Strain along [010] under uniaxial stress as a control on the volume per atom of BiSb3Te4Se2 (Cm)

At which strain along [010] under uniaxial stress would the volume per atom of BiSb3Te4Se2 (Cm) come to 31.451 Å³, within 0.010 Å³? We answered this with PET-MAD-S 1.6+D3(BJ) runs in UPET 0.3.1. Runs were possible only at 0, +0.75, +1.5 and +2.25 %.

We started at 0 %, which gave 31.376 Å³. The value was too low. Since stretching a crystal usually gives it more volume, the next run used +1.5 %, which gave 31.521 Å³. From a straight line through the last two points, the target lay at about +0.78 %. The run at +0.75 %, the nearest setting, gave 31.453 Å³. This was within the tolerance, and the search ended after three runs.

The following table records each run in the sequence in which it was performed.

| strain (%) | volume per atom (Å³) |
|---|---|
| 0 | 31.376 |
| 1.5 | 31.521 |
| 0.75 | 31.453 |